Determination of the strain along [001] under uniaxial stress that yields a prescribed volume per atom in Hf3MoN2 (Amm2)

The strain along [001] under uniaxial stress at which the volume per atom of Hf3MoN2 (Amm2) reaches 14.92 Å³, within 0.01 Å³, is sought here by calculations with PBE in Quantum ESPRESSO 7.5. The settings considered here are restricted to 0, +1.2, +2.4 and +3.6 %.

At 0 %, a value of 14.64 Å³ is obtained. It is known that stretching a crystal usually gives it more volume. With the current value too low, the calculation was therefore repeated at +1.2 %, which yielded 14.73 Å³. A straight line through the last two runs reaches the target at about +3.7 %. The nearest available setting, +3.6 %, gives 14.92 Å³. The result is therefore sufficiently close to the target of 14.92 Å³, and no further runs were needed.